We determine the biaxial strain in the (0001) plane for which the density of NbSi7C8 (P3m1) comes to 3.512 g/cm³, within 0.010 g/cm³, by a sequence of calculations with PET-MAD-S 1.6 in UPET. At settings other than -1.5, 0, +1.5 and +3 %, no runs could be done.

At +1.5 %, the first calculation yields 3.603 g/cm³.
The current result is too high, and stretching a crystal usually lowers its density. This fixes the side on which the next setting is chosen. At +3 % the calculation gives 3.513 g/cm³.
This lies within the tolerance, and the search ends after two runs.